Finding the biaxial strain in the (0001) plane that gives CdCl2 (R-3m) the wanted minimum direct gap

This memo records a search for the biaxial strain in the (0001) plane at which CdCl2 (R-3m) reaches a minimum direct gap of 3.88 eV, give or take 0.02 eV. All runs use revPBE+D3(BJ) in VASP. I did not relax the structures in this step. They had been relaxed with PBE+D3(BJ) beforehand. My runs are limited to -1.2, 0, +1.2 and +2.4 %.

My first setting was 0 %, which gives 3.83 eV.

This is below the target, but one run alone does not show the trend. The second run, at +1.2 %, gives 3.69 eV.

Moving that way took the result further from the target. At −1.2 %, on the other side, I get 3.87 eV.

This is close enough to the target of 3.88 eV, and the search ends after three runs.

Below is a summary of each run mentioned so far, kept in the order they were made.

| strain (%) | minimum direct gap (eV) |
|---|---|
| 0 | 3.83 |
| 1.2 | 3.69 |
| −1.2 | 3.87 |